### Finding the thickness of a hydrogen-capped film with (110) faces that gives SiGe (zinc blende) the wanted band gap

Let's find which thickness of a hydrogen-capped film with (110) faces brings the band gap of SiGe (zinc blende) to 1.28 eV, within 0.05 eV. The calculations use revPBE in Quantum ESPRESSO. One thing to keep in mind: the structures were relaxed beforehand with a different method, PBEsol. We can only run the calculation at a fixed set of settings, namely 3.9, 5.9, 7.9 and 9.8 Å.

At 9.8 Å, the first calculation comes out at 1.15 eV. So the opening run was at the edge of the range, and it gave too low a value. There is no room to go further out, which means every remaining candidate is on one side. We take 5.9 Å next and get 1.59 eV. The runs at 5.9 Å and 9.8 Å lie on either side of the target. A setting in between, 7.9 Å, gives 1.30 eV. So the result falls within the tolerance, and the search is finished after three runs.